### Screening crystals that contain tellurium for a given refractive index

This section identifies which of 11 crystals that contain tellurium reaches a refractive index of 2.58 to within 0.02. Each candidate is calculated in turn with r2SCAN in the unnamed plane-wave code.

Values of band gap for all candidates, known from earlier calculations, are collected in the table below.

| candidate | band gap (eV) |
|---|---|
| Zn5CdTe6 (P31m) | 1.65 |
| BaTe (rock salt) | 2.00 |
| Ga4Te2SeS3 (Cm) | 2.36 |
| NaLiTe (P4/nmm) | 2.94 |
| SrPtTeO6 (P312) | 2.72 |
| Zn3Be3Te4Se2 (P1) | 2.35 |
| MgZnCdTe3 (P3m1) | 1.55 |
| Al3GaTe2S4 (Cm) | 2.35 |
| Zn2BeTe3 (Imm2) | 2.40 |
| AlAgSiTe3Se (P1) | 1.73 |
| ZnBeTe2 (R3m) | 2.19 |

Earlier results for crystals that contain tellurium link a larger band gap to a lower refractive index in most cases, and the candidates are chosen accordingly. The calculation begins with BaTe and yields 2.30. This is below the target, so a crystal with a smaller band gap is next: MgZnCdTe3, with 1.55 eV. It gives 2.58. This matches the target of 2.58, so the search ends with this crystal.